For 10 crystals that contain phosphorus, the question is which one has an effective electron mass of 0.127 mₑ within 0.010 mₑ. Runs use HSE06 with VASP 6.6.1, one crystal at a time.

For each candidate, the band gap is known from earlier calculations:

| candidate | structure | band gap (eV) |
|---|---|---|
| MgSnSbP | I2_12_12_1 | 1.08 |
| Zn2SiSnP4 | I-4 | 2.05 |
| ZnSnAsP | P-4 | 1.17 |
| MgSnBiP | I2_12_12_1 | 0.47 |
| In4GeP2Te | I-42m | 0.58 |
| AlInP2 | P3m1 | 2.21 |
| MgZn2P2 | P-3m1 | 1.17 |
| MgSnAsP | I2_12_12_1 | 1.71 |
| CdSiP2 | I-42d | 2.04 |
| ZnSiSbP | I2_12_12_1 | 1.11 |

Among crystals that contain phosphorus, a larger band gap has mostly gone with a larger effective electron mass in earlier results. The choice of the next candidate relies on this, within crystals that contain phosphorus only.

A first calculation for ZnSiSbP yields 0.210 mₑ.

Too high: the search moves to a smaller band gap, choosing In4GeP2Te (0.58 eV). The result is 0.047 mₑ.

The result falls short of the target. Next is MgSnSbP, whose band gap is larger at 1.08 eV, and it gives 0.125 mₑ.

With this result the crystal meets the target of 0.127 mₑ, after three runs in all.